Calculations with PBE0@PBE in GPAW are used to locate the pressure at which the band gap of Si3SnO8 (C2) equals 5.914 eV to within 0.010 eV. Lattice parameters and atomic positions were fixed at the values from a PBEsol relaxation. Runs are available only at 0, 3, 6 and 9 GPa.

The search starts at 0 GPa, where the value is 6.205 eV. The first result, obtained at the outermost setting, exceeds the target. All remaining settings therefore lie in one direction, and the next run, with 6 GPa, gives 5.955 eV. The change was in the right direction but too small. Going further, to 9 GPa, gives 5.915 eV. This meets the target of 5.914 eV within the allowed deviation. No further runs are needed.

The table below lists all runs described above in the order in which they were made.

```
pressure (GPa)	band gap (eV)
0	6.205
6	5.955
9	5.915
```